Here the candidates are 14 crystals that contain hafnium, and the target is a density of 3.253 g/cm³ within 0.200 g/cm³. We compute it with LDA in SIESTA 5.4.2 for one crystal at a time. The table lists the mean atomic mass of the candidates, which is known in advance.

```
candidate  structure  mean atomic mass (u)
HfTa3Si4        Pmm2                 104.2
HfNbO4        P2_1/c                  55.9
Sr2HfNbO6     P4/mmm                  54.3
HfWO5           I4mm                  63.2
Ba2ZrHfO6      Fm-3m                  64.0
Hf3CN2         P-3m1                  95.9
HfV2WO8         Pmmm                  49.4
Hf2SeS3         P3m1                  88.7
HfAlPd2      Heusler                 104.6
HfSiO4         F-43m                  45.1
HfTaC2         P-4m2                  95.9
HfSi2GeO8        P-1                  36.3
HfTiSi2         Cmmm                  70.6
HfMo2N3        P-3m1                  68.7
```

Among crystals that contain hafnium, a higher mean atomic mass has so far mostly gone with a higher density. This guides the choice of the next candidate. For HfTiSi2, the first crystal we calculate, the density is 7.695 g/cm³. The value exceeds the target, so HfSiO4, with a lower mean atomic mass of 45.1 u, comes next and gives 3.320 g/cm³. This crystal matches the target of 3.253 g/cm³, and the search ends after two runs.